## Finding the strain along the line at right angles to a shortest lattice vector under uniaxial stress that gives AlCuTe2 (single layer) a chosen minimum direct gap

At which strain along the line at right angles to a shortest lattice vector under uniaxial stress does the minimum direct gap of AlCuTe2 (single layer) reach 0.5 eV within 0.1 eV? Determined by calculations with PBEsol in VASP. Of all settings, only 0, +1.5, +3 and +6 % can be used for runs.

Run 1 at 0 %: 1.1 eV. With the value from the extreme setting too high, the search moves inward to +1.5 %, which gives 1.0 eV. The step helped but not enough. Continuing to +6 % gives 0.5 eV. The search is complete after three runs, as this result lies within tolerance.